Using UPET 0.3.1 with PET-MAD-S 1.6+D3(BJ), we calculate the density of 12 crystals that contain titanium one by one until one comes to 8.292 g/cm³, within 0.200 g/cm³. We start from the mean atomic mass of each candidate, already available and shown below.

\begin{tabular}{lrr}
\hline
candidate & structure & mean atomic mass (u) \\
\hline
TiBr2Cl2 & Cmmm & 55.71 \\
TiSnF8 & Cmmm & 31.86 \\
TiWO5 & I4mm & 44.53 \\
TiSiO4 & Cmmm & 23.32 \\
TiPtGe & half-Heusler & 105.19 \\
PbTiO3 & P4mm & 60.61 \\
Zr3TiO8 & I4/mmm & 37.46 \\
Ti2PdPtSiGe & P-4m2 & 82.99 \\
BaLa2TiO6 & R32 & 55.90 \\
ZrTi3O8 & C222 & 30.23 \\
TiS3 & P2\_1/m & 36.01 \\
Li8TiO6 & R-3 & 13.29 \\
\hline
\end{tabular}

In earlier results for crystals that contain titanium, the mean atomic mass and the density mostly rose together, with a higher mean atomic mass matching a higher density. This informs which candidate comes next.

The first result, for PbTiO3, is 8.005 g/cm³. The value is short of the target, so we pick Ti2PdPtSiGe, whose mean atomic mass is higher at 82.99 u. The calculation gives 8.209 g/cm³. With this, the crystal that was looked for is found.